## Searching fluorine-doped crystals for a crystal of given change in volume per atom

The task is to find which of 12 fluorine-doped crystals reaches a change in volume per atom of 1.555 % ±0.100 %. Candidates are run one by one with LDA in the unnamed code. Earlier calculations give the distance to the site's neighbours of each candidate:

| candidate | crystal structure | defect | mean distance to neighbours (Å) |
|---|---|---|---|
| Nb2VWO8 | P2/m | F-doped, cell of 24 atoms | 2.167 |
| Hf3Ti3N4O6 | Amm2 | F-doped, cell of 48 atoms | 2.140 |
| Zr2SN2 | P6_3/mmc | F-doped, cell of 40 atoms | 2.909 |
| SiO2 | P4_2/mnm | F-doped, cell of 24 atoms | 1.954 |
| ZrGeO4 | F222 | F-doped, +1.5% biaxial strain in the (110) plane, cell of 30 atoms | 2.270 |
| ZrTi2Pb3O9 | Cm | F-doped, cell of 30 atoms | 2.196 |
| LiNbO2 | P6_3/mmc | F-doped, cell of 32 atoms | 2.185 |
| In2O3 | Pbcn | F-doped, cell of 40 atoms | 2.316 |
| Cs2RbTaO8 | I-42m | F-doped, cell of 24 atoms | 2.028 |
| Y2O3 | R-3c | F-doped, cell of 30 atoms | 2.377 |
| ZnO | wurtzite | F-doped, cell of 36 atoms | 2.132 |
| ZrO2 | P4_2/nmc | F-doped, cell of 24 atoms | 2.405 |

Among fluorine-doped crystals, those with a larger distance to the site's neighbours have mostly had a smaller change in volume per atom in earlier results. That guides which candidate to try.

F-doped ZrTi2Pb3O9 goes first and gives a change in volume per atom of 0.558 %. As the value fell short of the target, F-doped Cs2RbTaO8, whose distance to the site's neighbours is smaller at 2.028 Å, was calculated next and gave 2.381 %. By a linear estimate the target needs a distance to the site's neighbours of about 2.104 Å. I ran F-doped ZnO (2.132 Å), the nearest remaining, and got 1.609 %. That is the one, so no further candidates need to be checked.